Which biaxial strain in the (0001) plane gives MgBr2 (CdI2 type) a maximum zone-centre phonon frequency without LO shift of 306.99 cm⁻¹, allowing 0.80 cm⁻¹? The answer comes from calculations with PBE+D3(BJ), run in VASP 6.6.1. Runs can only be done at -1, -0.5, 0, +0.5 and +1 %. Nothing in between is available.

At 0 %, the first calculation yields 303.06 cm⁻¹. The value is below the target. To find the direction, a second run is made at +1 %, giving 295.61 cm⁻¹. Joining the last two results by a straight line gives about −0.53 % for the target. At −0.5 %, the nearest setting, the result is 306.85 cm⁻¹. The target of 306.99 cm⁻¹ is met within the tolerance, and the search finishes after three runs.